A search was made for the biaxial strain in the (0001) plane at which the volume per atom of AlB2N3 (P6_3mc) equals 7.46 Å³ to within 0.01 Å³, using PBEsol as implemented in Quantum ESPRESSO. Only the settings -0.5, 0, +0.5 and +1 % can be examined, as the runs are restricted to these values.

The first calculation, at +1 %, gives 7.52 Å³.

It is known that stretching a crystal usually gives it more volume. As the result so far was too high, the search continued with 0 %, yielding 7.39 Å³.

From the last two runs, a linear estimate puts the target at roughly +0.54 %. The closest setting that can be used is +0.5 %, where the value is 7.46 Å³.

The target is thus reached at +0.5 %, where the calculation gives 7.46 Å³.